In this exercise we ask at which biaxial strain in the (001) plane the minimum direct gap of ZnTe (zinc blende) reaches 1.785 eV, within 0.010 eV. We answer it with G0W0@PBEsol calculations in VASP. Keep in mind that the geometries come from an earlier relaxation with PBE. The available settings are limited to -1.2, 0, +1.2 and +2.4 %.

Our first try is at 0 %, and it comes out at 1.907 eV. Too high so far. To see which way the value moves, we make a second run at +2.4 %, which gives 1.660 eV. Using a linear estimate through the last two points gives about +1.2 %. The nearest setting is +1.2 %, and there the value is 1.781 eV. The result falls within the tolerance, so the search is finished after three runs.